The task is to find the biaxial strain in the (11-20) plane that brings the density of In3BiO6 (R3) to 7.562 g/cm³, within 0.010 g/cm³. Each run is a MACE-MPA-0 calculation in MACE. Only the settings -1.2, 0, +1.2 and +2.4 % are open to us.

The starting point is 0 %. There the value is 7.660 g/cm³.
So far the value is too high. We know that stretching a crystal usually lowers its density. The search therefore moves to +1.2 %. The result is 7.567 g/cm³.
The result is close enough to 7.562 g/cm³. The search is complete after two runs.